**Ionisation energy screening across films that contain gallium**

The task is to find which of 12 films that contain gallium has an ionisation energy of 5.297 eV, within 0.090 eV. Single-candidate runs with PBEsol in the unnamed code are used.

Values of the band gap from earlier calculations are given for each candidate in the table below.

| candidate | crystal structure | film | band gap (eV) |
|---|---|---|---|
| GaAs(11-20) | wurtzite | 4.0 Å | 1.724 |
| Al3GaO6(11-20) | R-3 | 4.9 Å | 3.378 |
| GaCl2(001) | Pnna | 9.5 Å | 3.702 |
| GaAg2BS4(100) | I-4 | 5.5 Å | 1.326 |
| Ga2In2Te5S(010) | Cm | 8.3 Å | 1.244 |
| GaInAsP(010) | Cm | 10.2 Å | 0.845 |
| TaGaO4(001) | P2/c | 5.0 Å | 2.863 |
| AlGaIn2Sb4(11-20) | P3m1 | 8.9 Å | 0.980 |
| GaCuO2(100) | Pna2_1 | 13.3 Å | 0.196 |
| Al4GaSbAs4(11-20) | R3m | 8.2 Å | 0.845 |
| NbGaO4(010) | Cmmm | 13.4 Å | 1.892 |
| AlGaInAs3(10-10) | – | 7 Å, As at the surface | 0.886 |

Among films that contain gallium, a larger band gap mostly goes with a higher ionisation energy, according to earlier results. The choice of the next candidate follows this trend.

The first candidate is Al3GaO6(11-20). Its ionisation energy comes out as 7.370 eV.

This is too high, so a crystal with a smaller band gap is next: AlGaIn2Sb4(11-20), with a band gap of 0.980 eV. It gives 4.868 eV.

A straight line through the last two results puts the target at a band gap of about 1.391 eV. Of the remaining candidates, GaAg2BS4(100) comes nearest (1.326 eV). It gives 5.434 eV.

A straight line through the previous two results gives a band gap of about 1.242 eV for the target. Next is Ga2In2Te5S(010) (1.244 eV), the nearest remaining, with 5.357 eV.

This meets the target within the tolerance, and the search among the crystals ends here.